## Memo: which of the crystals that contain zirconium meets the wanted mean nearest-neighbour distance

Goal: among 13 crystals that contain zirconium, find one with a mean nearest-neighbour distance of 1.9705 Å within 0.0300 Å. The mean nearest-neighbour distance is computed with PBEsol in GPAW for one candidate after another. The mean atomic mass of each candidate is known in advance, as listed here.

```
candidate	mean atomic mass (u)
Zr2TiNbO8 (Pmmm)	37.60
ZrNF (P-43m)	41.41
ZrTiVN (P-6m2)	51.01
ZrHfAlCu (F-43m)	90.06
Zr2NiPtSi4 (Pm)	68.57
ZrHfSi2 (Pmn2_1)	81.47
Mg2ZrHfTi2O10 (Cm)	35.88
ZrTe (rock salt)	109.41
NaZr2BiO6 (P4/mmm)	51.04
ZrV2 (cubic Laves)	64.37
ZrNbSi4 (Amm2)	49.41
ZrCu (CsCl type)	77.39
ZrHf4Ta5Si6 (P3)	117.40
```

I picked the candidate using earlier results for crystals that contain zirconium, where the mean nearest-neighbour distance is mostly larger when the mean atomic mass is higher.

First run: ZrNbSi4, giving 2.5408 Å. That is too high, so the next candidate should have a lower mean atomic mass. I chose Mg2ZrHfTi2O10, whose mean atomic mass is 35.88 u. It gives 1.9571 Å. The result meets the target value 1.9705 Å, so this is the crystal I was looking for.